We ask at which biaxial strain in the (110) plane the density of GaN (rock salt) reaches 7.56 g/cm³ within 0.02 g/cm³, and answer this with HSE06 calculations in the unnamed plane-wave code. We compute this quantity only at -1.5, -0.75, 0, +0.75 and +1.5 %.

Starting at -1.5 %, we obtain a value of 7.63 g/cm³.

With the current value too high, we turn to 0 %, because stretching a crystal usually lowers its density. This run yields 7.46 g/cm³.

A straight line through the last two runs reaches the target at about -0.88 %. The nearest available setting, -0.75 %, gives 7.55 g/cm³.

We reach the target at -0.75 %, where the calculation gives 7.55 g/cm³.